I looked for a bulk modulus of 144 GPa, within 3 GPa, among 14 crystals that contain molybdenum. Each candidate was calculated in turn, using PET-OMat-S+D3(BJ) in UPET 0.3.1.

Earlier calculations give the volume per atom for each candidate:

\begin{tabular}{lrr}
\hline
candidate & structure & volume per atom (Å³) \\
\hline
W2Mo2Te3S5 & Cm & 20.9 \\
Mo4TeSe7 & Cm & 20.4 \\
MoTeSe & Cm & 22.1 \\
WMoTe4 & C2/m & 24.3 \\
NaLaMgMoO6 & F-43m & 11.9 \\
WMo3S8 & P6\_3/mmc & 17.5 \\
WMoSe3S & Pmn2\_1 & 19.3 \\
WMo3Se2S6 & Cm & 18.1 \\
W2MoSeS5 & Cm & 18.0 \\
WMoTeSe3 & Pmn2\_1 & 21.1 \\
MoTeSe & P-6m2 & 21.8 \\
WMoO4 & P-6m2 & 11.6 \\
W3MoTe2Se3S3 & Pm & 20.3 \\
Mo4Te2Se3S3 & P3m1 & 19.8 \\
\hline
\end{tabular}

I chose by volume per atom. In earlier results for crystals that contain molybdenum, crystals with a larger volume per atom mostly have a lower bulk modulus.

The first run was for W2Mo2Te3S5. It gave a bulk modulus of 47 GPa. That falls short. A crystal with a smaller volume per atom should help, so I ran NaLaMgMoO6, whose volume per atom is 11.9 Å³. It gave 145 GPa. That matches 144 GPa within the tolerance. This is the one. It took two runs.